## Finding the strain along [11-20] under uniaxial stress that gives Nb2C (CdI2 type) a chosen uniaxial stress

Which strain along [11-20] under uniaxial stress gives Nb2C (CdI2 type) a uniaxial stress of 2.9 GPa, within 0.4 GPa? We find out by calculation with PBE in GPAW 26.7.0. Only the settings -1.5, -0.75, +0.75 and +1.5 % are open to us.

At -1.5 %, the first run yields -4.3 GPa. At this point the value is too low. A known fact helps here: more stretching needs more tensile stress. It points the search toward -0.75 %. The value for -0.75 % is -1.9 GPa. Draw a straight line through the last two results. It meets the target near +0.75 %. We run the nearest setting, +0.75 %, and get 0.9 GPa. Fitting a straight line to the last two runs gives about +1.82 %. So the next run is at +1.5 %. It gives 2.8 GPa. This falls within the tolerance. No further runs are needed.